**Adjusting the pressure to reach a set volume per atom in YTaO4 (P-4m2)**

Using revTPSS in VASP 6.6.1, we determined the pressure required for the volume per atom of YTaO4 (P-4m2) to equal 11.149 Å³ within 0.030 Å³. Runs are available at 0, 3, 6 and 12 GPa and at no other settings.

The search started at 0 GPa, where the value obtained was 11.479 Å³. The current result was too high, and given that pressure lowers the volume per atom, the appropriate next setting was 3 GPa. This run returned 11.302 Å³. A linear estimate based on the last two runs places the target near 5.6 GPa. We therefore calculated at 6 GPa, the closest available setting, and obtained 11.139 Å³. With this value inside the tolerance, the search was concluded.

The runs set out above are listed again below, in the order in which they were completed.

```
pressure (GPa)  volume per atom (Å³)
0                             11.479
3                             11.302
6                             11.139
```